Using PBE+D3(BJ) in SIESTA, I look for the biaxial strain in the (110) plane at which the band gap of MgGa2GeN4 (I-4) equals 2.09 eV, within 0.02 eV. For the structures themselves I relied on a prior relaxation with PBEsol. I can only run the calculations at -1.5, 0, +1.5 and +3 %, so the answer must be picked from these settings.

Starting at +3 %, I obtain 1.46 eV. My first run already used a setting at one end of the range, and its value came out too low. That leaves only settings on one side, so I try +1.5 % next. It gives 1.76 eV. A straight line through the last two runs reaches the target at about -0.1 %. The nearest setting available is 0 %, and it gives 2.03 eV. The direction is right but the step was not large enough. I continue to -1.5 % and obtain 2.08 eV. Close enough: the search finishes here, after four runs in total.

Here are all of these runs in one table, in the order I carried them out.

| strain (%) | band gap (eV) |
|---|---|
| 3 | 1.46 |
| 1.5 | 1.76 |
| 0 | 2.03 |
| -1.5 | 2.08 |